**Setting the mean nearest-neighbour distance of SrCu4As2 (R-3m) by biaxial strain in the (0001) plane**

Target: a mean nearest-neighbour distance of 2.514 Å for SrCu4As2 (R-3m), tolerance 0.001 Å. Variable: biaxial strain in the (0001) plane. Calculations: PBEsol in GPAW 26.7.0. Runs are available only at the following settings: -3, -2, -1 and 0 %.

A first calculation at 0 % returns 2.533 Å.

Stretching a crystal usually moves its atoms apart. With the value too high, this points to −1 % as the next setting. Result: 2.525 Å.

A straight line through the last two runs reaches the target at about −2.4 %. The nearest available setting is −2 %, which gives 2.514 Å.

The target of 2.514 Å is met within tolerance, and the search stops here.